The aim was to find the share of Sn replaced by Pb at which the density of Sn (I4_1/amd) reached 8.1 g/cm³, within 0.2 g/cm³. This was determined by calculations with r2SCAN in VASP 6.6.1. Runs were possible only at the following settings: 0, 25, 50, 75 and 100 %.

Starting at 50 %, the calculation gave a value of 9.0 g/cm³. This was higher than the target. A single result did not show in which direction to move, so the calculation was repeated at 75 %, which gave 9.8 g/cm³. A linear estimate from the last two runs placed the target near 22 %. The run was made at the closest available setting, 25 %, and gave 8.1 g/cm³. As this was within the tolerance, the search stopped at that point.